We look for the biaxial strain in the (110) plane that brings the density of CoRuSiGe (P4mm) to 8.573 g/cm³, with a tolerance of 0.020 g/cm³, using r2SCAN calculations in VASP. The set of available settings is limited to -3, -2, -1 and 0 %.

A first run at 0 % yields 8.443 g/cm³.

The value so far is too low. Since stretching a crystal usually lowers its density, the next setting should be −2 %, which gives 8.680 g/cm³.

A straight line through the last two runs reaches the target at about −1.1 %. The nearest available setting is −1 %, which gives 8.562 g/cm³.

This is within the tolerance, so the search stops here.